Calculations with r2SCAN in the unnamed code are used to determine the isotropic strain at which Ru (hcp) reaches an energy above the undeformed crystal of 321 meV/atom, allowing a deviation of 3 meV/atom. Calculations are available only at +0.77, +1.72, +5.49 and +5.56 %, so the answer can be given only in terms of these settings.

Starting at +5.49 %, the first run returns 315 meV/atom.
It is established that the energy rises as the crystal is deformed further. As the value found up to this point is too low, the search continued at +5.56 %, where the calculation gave 322 meV/atom.
With this value inside the tolerance, the search is complete, having taken two runs in total.